Here the task is to find which pressure gives ZrHfO4 (P-4m2) a maximum zone-centre phonon frequency without LO shift of 689.52 cm⁻¹, within 2.00 cm⁻¹, and PBEsol calculations in Quantum ESPRESSO 7.5 do the work. What we have to work with is a fixed set of settings, namely 0, 3, 6, 9 and 12 GPa.

Our opening run at 0 GPa yields 653.86 cm⁻¹. An extreme setting was tried first, and its value is too low. The search therefore moves to the remaining side, starting with 3 GPa, which yields 664.02 cm⁻¹. The step was in the right direction but too small. At 6 GPa, further on, we get 677.20 cm⁻¹. A straight line through the last two runs reaches the target at about 8.8 GPa. The nearest setting we can use is 9 GPa, and it gives 689.90 cm⁻¹. So we have hit the target of 689.52 cm⁻¹ within the tolerance, and it took four runs in total.